At which strain along [11-20] under uniaxial stress does the volume per atom of Sr2Au2AsP (P-6m2) come to 24.258 Å³? The tolerance is 0.020 Å³. To answer this, I ran r2SCAN calculations in GPAW 26.7.0. Runs are possible only at the following settings: -1.2, 0, +1.2 and +2.4 %.

The first calculation is at +2.4 %. The result is 24.406 Å³. So far the result is too high. Since stretching a crystal usually gives it more volume, the next setting should be 0 %. The run with 0 % gives 24.136 Å³. A straight line through the last two runs reaches the target at about +1.1 %. The nearest available setting is +1.2 %. It gives 24.267 Å³. This is within the tolerance. The search is complete.